### Search for a target change in volume per atom among point defects in crystals that contain nitrogen

The question considered is which of 11 point defects in crystals that contain nitrogen reaches a change in volume per atom of 0.95 %, with a tolerance of 0.20 %. The change in volume per atom is computed candidate by candidate, with PBEsol in VASP. The table below lists, for each candidate, the distance to the site's neighbours obtained in earlier calculations.

```
candidate  crystal structure                      defect  mean distance to neighbours (Å)
Hf2CN                   R-3m                    12.5% Sn                             2.31
AlGa2N3                 P3m1                     5.56% C                             1.96
ScAlInN3                P3m1  Zn-doped, cell of 36 atoms                             2.00
Ga5InN6                   R3  Si-doped, cell of 24 atoms                             1.78
Al4GaN5                  R3m  Ge-doped, cell of 40 atoms                             1.88
Al2AsN                    Cm  Sn-doped, cell of 32 atoms                             2.15
Ga3PN2                  P3m1  Si-doped, cell of 36 atoms                             1.78
Ga2InN3                 P3m1  Ge-doped, cell of 24 atoms                             1.89
ScAlIn2N4                 Pm                     12.5% O                             2.14
ScAlGaN3                P3m1  Pb-doped, cell of 24 atoms                             2.33
Hf4CN3                  C2/m                      25% Zr                             2.29
```

In earlier results for point defects in crystals that contain nitrogen, the change in volume per atom was mostly larger when the distance to the site's neighbours was larger. This tendency is used to select among the candidates. Calculated first, AlGa2N3 with 5.56% C has a change in volume per atom of 0.74 %. Since the result is below target, Zn-doped ScAlInN3 is chosen for its larger distance to the site's neighbours of 2.00 Å. It gives -1.57 %. The result for Zn-doped ScAlInN3 does not follow the rule of thumb and lies further from the target. The distance to the site's neighbours alone is thus an incomplete guide. Since the result is below target, Hf2CN with 12.5% Sn is chosen for its larger distance to the site's neighbours of 2.31 Å. It gives 1.33 %. The straight line through the two most recent results reaches the target at a distance to the site's neighbours of about 2.27 Å. Hf4CN3 with 25% Zr, whose distance to the site's neighbours of 2.29 Å is nearest, yields 1.08 %. With this result the target of 0.95 % is met within the tolerance, and this crystal is therefore the answer.